**Ta3VC4 (P2_1/m): biaxial strain in the (001) plane needed for a given mean nearest-neighbour distance**

Target: mean nearest-neighbour distance of 2.1457 Å for Ta3VC4 (P2_1/m), within 0.0010 Å. Setting to vary: biaxial strain in the (001) plane. Calculations with PBEsol in VASP 6.6.1. Settings are limited to -2, -1, 0, +1 and +2 %. Other values cannot be run.

Run 1, at 0 %, gives 2.1596 Å.

The result is too high. From physics, stretching a crystal usually moves its atoms apart. So the search goes to -1 %. It gives 2.1537 Å.

A line through the last two points hits the target near -2.4 %. Closest option is -2 %. Got 2.1461 Å.

That is within the tolerance. We stop here.